On the strain along [11-20] under uniaxial stress needed for a given minimum direct gap in K6ZnS4 (P6_3mc)

The question here is the strain along [11-20] under uniaxial stress at which K6ZnS4 (P6_3mc) attains a minimum direct gap of 2.474 eV, within 0.004 eV, and it is answered by calculations with r2SCAN in VASP. Before these calculations, the structures were relaxed with another method, PBEsol. Runs could be performed at -1.5, -0.75, 0, +0.75 and +1.5 % and at no other settings.

At +0.75 %, the first run yields 2.437 eV. A second run at 0 % is needed, because the value is too low and one run does not reveal which way to move. It gives 2.456 eV. The last two runs, joined by a straight line, point to about -0.71 %. The closest available setting, -0.75 %, gives 2.476 eV. That result is within the tolerance, and no further runs were needed.

In the table that follows, the runs discussed above are given in chronological order.

```
strain (%)  minimum direct gap (eV)
0.75                          2.437
0                             2.456
-0.75                         2.476
```